Which of the crystals of space group P3m1 that contain nitrogen has the wanted elastic constant C13?

The goal here is to find, among 11 crystals of space group P3m1 that contain nitrogen, a crystal with an elastic constant C13 of 69.9 GPa, within 5.0 GPa. Each candidate is calculated separately with PET-OMat-S in UPET.

From earlier calculations, the candidates have the following values of formation energy.

```
candidate,formation energy (eV/atom)
ZrCrMo4N6,-0.61
NbW3CN3,-0.40
HfMoCN,-0.69
HfWCN,-0.69
Al3In3PN5,-0.45
Zr3CrMo4N8,-0.76
HfCrCN,-0.51
Ti2MoCN2,-1.08
HfTaVN3,-1.25
ZrMoCN,-0.75
Ga6PN5,-0.37
```

We can narrow the search with a trend seen in earlier results for crystals of space group P3m1 that contain nitrogen: those with a higher formation energy mostly have a lower elastic constant C13. The first candidate is HfCrCN, with an elastic constant C13 of 161.3 GPa. The value lies above the target. We therefore choose a crystal with a higher formation energy, namely Ga6PN5 (-0.37 eV/atom), which gives 69.2 GPa. The search ends here, as this crystal matches what we were looking for.